We have 13 crystals that contain ruthenium and want one whose elastic constant C12 is 151.30 GPa, give or take 5.00 GPa. We calculate the elastic constant C12 for one candidate after another with SevenNet-l3i5 in SevenNet. We know the formation energy of every candidate from earlier calculations. The table shows them.

| candidate | formation energy (eV/atom) |
|---|---|
| RuSiGe (half-Heusler) | -0.216 |
| Ru8Si7Ge (R3) | -0.597 |
| ZrRu3B2 (P6/mmm) | -0.490 |
| AlCoRu (half-Heusler) | 0.039 |
| FeRu2Sn (Heusler) | 0.030 |
| FeCo6RuSi8 (R3) | -0.595 |
| TiNbAl2Ru4 (R-3m) | -0.725 |
| ZnRu2Ge (P4/mmm) | -0.100 |
| Al5Ru (I4/mcm) | -0.409 |
| Co3RuSi3Ge (R3) | -0.507 |
| Sr2NbRuO6 (P4/mmm) | -2.325 |
| Cs4PtRuF12 (P-3m1) | -2.307 |
| Al3NiRu (I4mm) | -0.627 |

Among crystals that contain ruthenium, a higher formation energy mostly goes with a higher elastic constant C12, judging by earlier results. That guides our choice here.

The first candidate is Ru8Si7Ge, which gives 87.24 GPa. The result is below the target, so we go for a higher formation energy. With AlCoRu, at 0.039 eV/atom, we get 156.88 GPa. A straight line through the last two results puts the target at a formation energy of about -0.012 eV/atom. Of the crystals left, FeRu2Sn comes nearest, at 0.030 eV/atom, and gives 210.86 GPa. With FeRu2Sn, we move further from the target instead of closer. So formation energy doesn't decide everything, and we go on. Since we're above the target, we try FeCo6RuSi8, with its lower formation energy of -0.595 eV/atom. It gives 151.53 GPa. This crystal meets 151.30 GPa, and we need to look no further.